For 13 crystals of four elements, the question is which one has a band gap of 2.258 eV, give or take 0.100 eV. The band gap of each candidate is calculated in turn with vdW-DF3-opt2 in Quantum ESPRESSO 7.5. For the crystal structures, a prior relaxation with HSE06 was used.

For each candidate, the table gives the mean atomic mass, which is known beforehand.

| candidate | mean atomic mass (u) |
|---|---|
| Ba3HfTi2O9 (P-3m1) | 55.35 |
| InCdAgSe3 (Cm) | 95.34 |
| Ba2ZrGeO6 (P4/mmm) | 53.45 |
| MgIn2SnAs4 (Aem2) | 84.04 |
| CdSiAsP (Cc) | 61.60 |
| Ba3Ti2SnO9 (P-3m1) | 51.36 |
| Mg2AlAgS4 (I-42m) | 38.96 |
| AlGaAg2S4 (P3m1) | 55.09 |
| NaLiTa2O6 (R3) | 48.78 |
| Ba2ZrSnO6 (P4/mmm) | 58.06 |
| GaCdSbSe (R3m) | 95.72 |
| Ba2ZrHfO6 (P4/mmm) | 64.04 |
| Zn4SiSn3P8 (C2) | 55.85 |

Among crystals of four elements, a higher mean atomic mass has mostly gone with a smaller band gap in earlier results, and the search uses this as a guide.

For Zn4SiSn3P8, the first candidate, the result is 1.081 eV.

Since the value is below the target, a candidate with a lower mean atomic mass is chosen: Mg2AlAgS4, at 38.96 u. Its result is 2.287 eV.

Here the search is complete. This is the crystal that matches 2.258 eV.